**Identification of a crystal with a specified ionisation energy among films that contain germanium**

An ionisation energy of 4.866 eV, within 0.100 eV, is to be found among 14 films that contain germanium. Calculations with PBE in CP2K 2026.2 are carried out for one candidate at a time.

From earlier calculations, the band gap is known for each of the candidates. The table below gives these values.

| candidate | crystal structure | film | band gap (eV) |
|---|---|---|---|
| HfGeO4(001) | I4_1/a | 10.4 Å | 3.500 |
| SiGe4Sn(11-20) | P3m1 | 4.1 Å, H-capped | 1.796 |
| SiGeO4(100) | C2 | 4.2 Å | 4.123 |
| TiGeO4(010) | Cmmm | 9.6 Å | 0.651 |
| ZnGeP2(110) | I-42d | 5.8 Å | 0.360 |
| Si3GeSnC3(11-20) | P3m1 | 8.5 Å | 0.191 |
| Ge2N2O(010) | Cmc2_1 | 11.7 Å | 1.708 |
| ZrGeO4(001) | I4_1/a | 8.0 Å | 3.572 |
| SiGe3(10-10) | P6_3mc | 13.9 Å, H-capped | 0.612 |
| Li2MgGe2Sn(11-20) | R3m | 4.5 Å | 0.420 |
| Si3Ge2Sn2C3(11-20) | R3m | 7.3 Å | 0.199 |
| SiGeSn2(001) | C2/m | 15.0 Å, H-capped | 0.287 |
| SiGeSn(001) | C2/m | 10.6 Å, H-capped | 0.742 |
| Si3GeC4(010) | Cm | 5.7 Å | 0.527 |

For films that contain germanium, a larger band gap has mostly been found to go with a higher ionisation energy in earlier results, and the choice of the next candidate is guided accordingly.

The first candidate is HfGeO4(001), for which an ionisation energy of 7.508 eV is obtained. This result is too high, so a crystal with a smaller band gap is taken next: SiGeSn(001), with a band gap of 0.742 eV. It gives 4.704 eV. The value is too low. The next candidate is therefore Ge2N2O(010), whose band gap is larger, at 1.708 eV, and for which 6.568 eV is obtained. For a target of 4.866 eV, the results and the rule of the search point to a band gap between 0.742 eV and 1.708 eV. None of the candidates not yet computed has a band gap in this range, and the search was therefore concluded after three runs. The closest result was that of SiGeSn(001), at 4.704 eV.